# Search of crystals of three elements for a wanted longitudinal speed of sound

The question is which of 12 crystals of three elements has a longitudinal speed of sound of 2.7 km/s, within 0.1 km/s. The longitudinal speed of sound is calculated with PBEsol in the unnamed code, one candidate at a time. For each candidate, the volume per atom is available from earlier calculations:

| candidate | volume per atom (Å³) |
|---|---|
| MoSiGe (F222) | 14.05 |
| ZrTaC2 (P-3m1) | 11.77 |
| Sc3InO6 (R3) | 11.83 |
| GeSn3S8 (C2) | 26.73 |
| ZnCuO2 (P3m1) | 11.44 |
| CrMo3N4 (P-6m2) | 9.33 |
| NbWMo2 (P4/mmm) | 15.87 |
| MgNb2S4 (Pnnm) | 17.64 |
| ThPd2Ge2 (I4/mmm) | 18.47 |
| TaV2Ge6 (C222) | 14.80 |
| Ga2In5As7 (R3m) | 26.62 |
| Al3Ru3W2 (P-6m2) | 14.28 |

For crystals of three elements, earlier results suggest that a larger volume per atom usually comes with a lower longitudinal speed of sound, so the choice follows that trend.

First up is ThPd2Ge2, which gives 4.5 km/s. Too high. Moving to a larger volume per atom, the next candidate is Ga2In5As7 at 26.62 Å³, giving 4.2 km/s. Since the result is above the target, I picked GeSn3S8, with a larger volume per atom of 26.73 Å³, and got 2.7 km/s. With 2.7 km/s, GeSn3S8 is within range of 2.7 km/s. In total it took three runs.